The aim is to find the strain along the line at right angles to a shortest lattice vector under uniaxial stress at which the band gap of MoSeS (single layer) reaches 1.59 eV, within 0.01 eV, using PBEsol calculations in GPAW 26.7.0. Runs are possible only at the following settings: 0, +0.5, +1 and +2 %.

Starting at +1 %, the calculation gives 1.65 eV. Since the value is too high and a single run gives no direction, +2 % is tried next, with a result of 1.59 eV. This lies within the tolerance, so the search ends here.